At which thickness of a film with (100) faces does GeO2 (rutile) reach a minimum direct gap of 1.944 eV, within 0.040 eV? We answer this with PBE calculations in Quantum ESPRESSO. Runs can only be done at 4.5, 6.7, 9 and 11.2 Å.

The first run, at 4.5 Å, gives 2.605 eV. Starting from an extreme setting left just one direction open once the first value proved too high. Next in line is 6.7 Å, which yields 2.186 eV. Going further in the same direction, 11.2 Å returns 1.766 eV. Next comes 9 Å, between 6.7 Å and 11.2 Å, where the target lies. It gives 1.935 eV. That is close enough to the target of 1.944 eV, and the search stops here.